We search 9 films with (11-20) faces for one with an ionisation energy of 6.34 eV, within 0.05 eV. Each candidate is calculated in turn with PBE0@PBE in GPAW. All calculations start from structures relaxed with PBEsol. Earlier calculations give the band gap for every candidate, as listed here.

\begin{tabular}{lrrr}
\hline
candidate & crystal structure & film & band gap (eV) \\
\hline
Al2O3(11-20) & R-3c & 7.2 Å & 5.8 \\
CdZnS2(11-20) & P3m1 & 7.9 Å & 4.0 \\
Al2GaAs2P(11-20) & P3m1 & 5.9 Å & 1.6 \\
GaAl3N4(11-20) & P3m1 & 4.7 Å & 3.8 \\
Ga5In3Sb2N10(11-20) & – & 8 Å, Sb at the surface & 3.0 \\
LiInO2(11-20) & R-3m & 6.4 Å & 3.8 \\
Zn3Hg2TeS4(11-20) & – & 8 Å, Te at the surface & 3.1 \\
Zn2PI(11-20) & P3m1 & 8.1 Å & 3.5 \\
ZnSe(11-20) & wurtzite & 4.0 Å & 4.5 \\
\hline
\end{tabular}

Earlier work on films with (11-20) faces shows that their ionisation energies mostly grow with their band gaps, so the band gap of a candidate is a fair guide to its ionisation energy.

The search begins with Al2GaAs2P(11-20). Its calculated ionisation energy is 6.12 eV. Too low, so we pick a larger band gap. For Ga5In3Sb2N10(11-20), with 3.0 eV, we get 6.02 eV. The result for Ga5In3Sb2N10(11-20) moved away from the target, against the rule of thumb. So the band gap is not all that counts. We continue the search. We need a higher value, so we choose Zn2PI(11-20) with its larger band gap of 3.5 eV. It gives 6.31 eV. This is the crystal we were after, which ends the search after three runs.